Screening crystals that contain sulfur for a target minimum direct gap

Which of 8 crystals that contain sulfur has a minimum direct gap of 1.801 eV, within 0.050 eV? We calculated the minimum direct gap with WC in GPAW 26.7.0, one candidate at a time. Structural relaxation had been carried out beforehand using PBE. The candidates and their previously known mean atomic mass are as follows.

\begin{tabular}{lrr}
\hline
candidate & structure & mean atomic mass (u) \\
\hline
BeCd2Se2S & Imm2 & 71 \\
KSbS2 & R-3m & 56 \\
CsCu3S2 & P-3m1 & 65 \\
As2TeS2 & I4\_1md & 68 \\
Mg3Zn2Be3S8 & C2/m & 30 \\
Pb3SeS2 & P-3m1 & 127 \\
MgCd2Se2S & Imm2 & 73 \\
PbS & rock salt & 120 \\
\hline
\end{tabular}

Earlier results for crystals that contain sulfur show that those with a higher mean atomic mass mostly have a smaller minimum direct gap. This trend was used to guide the choice among the candidates. The search started with BeCd2Se2S, whose minimum direct gap comes out as 0.916 eV. As the result falls short of the target, we turned to a crystal with a lower mean atomic mass, namely Mg3Zn2Be3S8 (30 u), which yields 1.759 eV. The result lies within the tolerance, and this crystal is therefore the one sought.